We want the volume per atom of GaInO3 (P6_3/mmc) to equal 11.11 Å³, within 0.03 Å³. The setting we vary is the share of In replaced by Sc. Each run is an r2SCAN calculation in the unnamed code. Keep in mind that only a few settings are available. They are 0, 25, 50, 75 and 100 %.

Let us start with 0 %. The result is 11.50 Å³.

The first run sat at one end of the range of settings, and its result came out too high. That leaves settings on one side only. The next run, at 50 %, gives 11.27 Å³.

A straight line through the two latest points crosses the target at roughly 85 %. So we go to 75 %, the nearest setting. This gives 11.12 Å³.

That is what we wanted. The target of 11.11 Å³ is reached within the tolerance, and the search ends after three runs.